Goal: an effective electron mass of 0.095 mₑ, within 0.020 mₑ, among 15 crystals of four elements. Method: r2SCAN in VASP 6.6.1, applied to one candidate after another.

For each candidate, earlier calculations provide the band gap. These values are collected below.

| candidate | structure | band gap (eV) |
|---|---|---|
| Na2TaNbS6 | R3 | 1.218 |
| CsAlBr2Cl2 | R3m | 1.290 |
| Zn4SiGeO8 | P3m1 | 2.580 |
| ZnCd3Te2Se2 | Amm2 | 0.900 |
| Cs2NaSbCl6 | Fm-3m | 3.395 |
| Hg2PbTe2Se | Cm | 0.700 |
| KScPb2S6 | Amm2 | 0.892 |
| ZrPtSn2S8 | C2/m | 0.856 |
| Rb2KScF6 | Fm-3m | 7.422 |
| Mg2SiGeAs4 | I-4 | 1.450 |
| MgCr4CoO8 | F-43m | 1.772 |
| CdAg2SiTe4 | I-42m | 0.625 |
| Al4Cd2S7O | R3m | 1.383 |
| LiAuH2S2 | Pm | 1.067 |
| Al2Ga3InN6 | R3 | 2.452 |

The trend holds within crystals of four elements. Earlier results link a larger band gap to a larger effective electron mass in most cases. So the band gap guides the choice. Starting with Rb2KScF6, we obtain 0.528 mₑ. Too high. The next choice is Cs2NaSbCl6, whose band gap is smaller, at 3.395 eV. Its result is 0.598 mₑ. The rule of thumb does not hold for Cs2NaSbCl6. Its result moved away from the target. Clearly, the band gap is not the only factor. We are above the target. We pick a crystal with a smaller band gap. That is Mg2SiGeAs4, with 1.450 eV, and it gives 0.524 mₑ. Above the target, so we move to a smaller band gap. Hg2PbTe2Se (0.700 eV) yields 0.181 mₑ. The last result is too high. So the next candidate has a smaller band gap: CdAg2SiTe4, at 0.625 eV. It gives 0.087 mₑ. That crystal meets the target of 0.095 mₑ. The search ends after five runs.